Search over biaxial strain in the (001) plane for AlNi (CsCl type). Goal: maximum zone-centre phonon frequency without LO shift = 327.02 cm⁻¹ within 0.60 cm⁻¹. Runs: EAM, LAMMPS 22 Jul 2025. Runs are available only at -1.5, -0.75, 0, +0.75 and +1.5 %.

At +0.75 %: 321.56 cm⁻¹. To see which way to go from a value that is too low, run at +1.5 %. It gives 320.44 cm⁻¹.

Reverse direction, to 0 %: 322.54 cm⁻¹. The last step helped but did not reach the target, so -0.75 % is next. It gives 327.37 cm⁻¹. The result is close enough to 327.02 cm⁻¹. Search ends.

The runs so far are listed below in chronological order.

```
strain (%)  max. phonon at Γ, no LO shift (cm⁻¹)
0.75                                      321.56
1.5                                       320.44
0                                         322.54
-0.75                                     327.37
```